We look for the biaxial strain in the (001) plane at which Zn3GaNi3Sb (Amm2) has a density of 8.715 g/cm³. A result within 0.010 g/cm³ of this counts as a match. All runs use PBEsol in VASP. It helps to know from the start that runs are possible only at -2.4, -1.2, 0, +1.2 and +2.4 % and at no setting in between.

Our first calculation is at -2.4 %, and the result is 8.747 g/cm³. At this point the result is too high. Here a basic fact helps us: stretching a crystal usually lowers its density. Following it, we choose 0 % for the next run and obtain 8.671 g/cm³. A linear estimate from the last two runs puts the target at about -1.4 %. The nearest setting we can use is -1.2 %, which gives 8.720 g/cm³. Because this is within the tolerance, the search is finished after three runs.